Locating a desired value of band gap among crystals that contain gallium

To find which of 9 crystals that contain gallium reaches a band gap of 1.24 eV to within 0.10 eV, candidates were calculated in turn using r2SCAN+D3(BJ) as implemented in GPAW. The atomic positions and cell shapes had been optimized beforehand with r2SCAN.

Each candidate's mean atomic mass, which is known in advance, appears in the following table.

| candidate | mean atomic mass (u) |
|---|---|
| Ga2BN3 (R3) | 32 |
| AlGa2In2SbAs4 (Cm) | 82 |
| AlGa5Sb2As4 (P1) | 77 |
| AlGaIn2As4 (Cm) | 78 |
| Ga2S3 (Imm2) | 47 |
| GaAlAs2 (P-3m1) | 62 |
| AlGaO3 (R3c) | 29 |
| Ga3AsP2 (P-3m1) | 58 |
| Ga5As3P2 (Imm2) | 64 |

For crystals that contain gallium, earlier calculations indicate that the band gap is mostly smaller where the mean atomic mass is higher. The search made use of this.

For Ga2BN3, the first crystal calculated, the band gap is 3.13 eV. This is too high, so a crystal with a higher mean atomic mass is taken next: Ga3AsP2, with a mean atomic mass of 58 u. It gives 0.00 eV. The straight line connecting the two most recent results reaches the target at a mean atomic mass of about 48 u, so Ga2S3, with 47 u, is calculated next. It gives 1.96 eV. The search ended without a match. Taken together, the results and the rule that guided the search place the sought crystal at a mean atomic mass between 47 u and 58 u, yet none of the remaining candidates falls within that interval. The closest value obtained was that of Ga2S3, at 1.96 eV.